At which pressure does the lattice parameter a of ZrHf2TiO8 (Cm) reach 10.918 Å, within 0.010 Å? PBEsol calculations in CP2K are used to find out. Runs are available only at 0, 2, 4 and 8 GPa.

We begin at 0 GPa and obtain 11.019 Å.

The result so far is too high. Since pressure usually shortens the lattice parameters, the next run uses 2 GPa, which gives 10.958 Å.

A linear estimate from the last two runs puts the target near 3.3 GPa. The closest setting available is 4 GPa, and it yields 10.897 Å.

Between the adjacent settings 2 GPa and 4 GPa the result crosses 10.918 Å, yet neither run is within the tolerance. Of the two, 4 GPa is closer, giving 10.897 Å. A linear estimate puts the crossing at about 3.3 GPa.